### Biaxial strain in the (001) plane needed to reach a target in-plane stress in Si2CN4 (Aea2)

At which biaxial strain in the (001) plane does the in-plane stress of Si2CN4 (Aea2) reach −5.047 GPa, within 0.800 GPa? This is answered here by calculations with PBEsol in Quantum ESPRESSO 7.5. For this question, results exist at -2.4, -1.2, +1.2 and +2.4 % only.

The search starts at +1.2 %, and the value there is 4.923 GPa. The value so far is too high. Since more stretching needs more tensile stress, the next setting to try is −1.2 %, which gives −4.561 GPa. That result is close enough to the target of −5.047 GPa, and no further runs are needed.